Here we search for the strain along [100] under uniaxial stress that gives GaInTeS (Pmn2_1) a minimum direct gap of 0.857 eV, with a tolerance of 0.020 eV, by running PBEsol calculations in GPAW. Runs are available at -1.5, 0, +1.5 and +3 % and at no other settings.

We start at +3 % and get 0.768 eV. The value from the first run, made at the end of the range, is too low. The remaining settings all lie on one side, so 0 % comes next. It yields 0.979 eV. From a linear estimate through the last two runs we get about +1.7 %, so we run at the nearest available setting, +1.5 %. It gives 0.867 eV. This is close enough: +1.5 % gives 0.867 eV, so the target of 0.857 eV is met after three runs.